### Picking one of the films that contain niobium by its density of states near the Fermi level

The question here is which of 11 films that contain niobium has a density of states near the Fermi level of 0.449 states/eV per atom, within 0.040 states/eV per atom, where the density of states near the Fermi level is calculated with PBE in VASP one candidate at a time.

Earlier calculations already give the mean nearest-neighbour distance of each candidate, as listed in the table below.

```json
[
  {"candidate": "TaNbAsP(010)", "crystal structure": "Imm2", "film": "10.3 Å", "mean nearest-neighbour distance (Å)": 2.53},
  {"candidate": "TiNbRe2(010)", "crystal structure": "–", "film": "9 Å, Nb at the surface", "mean nearest-neighbour distance (Å)": 2.65},
  {"candidate": "Ti2NbN3(001)", "crystal structure": "Immm", "film": "4.6 Å", "mean nearest-neighbour distance (Å)": 2.09},
  {"candidate": "NbN(10-10)", "crystal structure": "NiAs type", "film": "10.3 Å", "mean nearest-neighbour distance (Å)": 2.17},
  {"candidate": "Nb3CN2(010)", "crystal structure": "Immm", "film": "8.9 Å", "mean nearest-neighbour distance (Å)": 2.16},
  {"candidate": "ScNb(11-20)", "crystal structure": "WC type", "film": "9.2 Å", "mean nearest-neighbour distance (Å)": 2.78},
  {"candidate": "NbIr3(111)", "crystal structure": "–", "film": "9 Å, Ir at the surface", "mean nearest-neighbour distance (Å)": 2.67},
  {"candidate": "Nb3W3S2O10(100)", "crystal structure": "–", "film": "11 Å, S at the surface", "mean nearest-neighbour distance (Å)": 2.05},
  {"candidate": "Ti2Nb(11-20)", "crystal structure": "–", "film": "9 Å, Nb at the surface", "mean nearest-neighbour distance (Å)": 2.77},
  {"candidate": "TaNbN(100)", "crystal structure": "P4/nmm", "film": "4.7 Å", "mean nearest-neighbour distance (Å)": 2.08},
  {"candidate": "TaNb3V2N6(10-10)", "crystal structure": "P-62m", "film": "13.0 Å", "mean nearest-neighbour distance (Å)": 2.11}
]
```

For films that contain niobium, earlier results suggest that the mean nearest-neighbour distance and the density of states near the Fermi level mostly rise together, so those with a larger mean nearest-neighbour distance tend to have a higher density of states near the Fermi level. This guides the choice.

The search begins with NbIr3(111), at 0.825 states/eV per atom. That is too high, so a crystal with a smaller mean nearest-neighbour distance is next: TaNbAsP(010), whose mean nearest-neighbour distance is 2.53 Å. It gives 0.565 states/eV per atom. The target lies below this value. The next crystal should have a smaller mean nearest-neighbour distance, and NbN(10-10), at 2.17 Å, is chosen. Its result is 0.503 states/eV per atom. Because the result is too high, we choose TaNb3V2N6(10-10) next, whose mean nearest-neighbour distance of 2.11 Å is smaller. Its value is 0.471 states/eV per atom. This crystal meets the tolerance, and the search closes after four runs.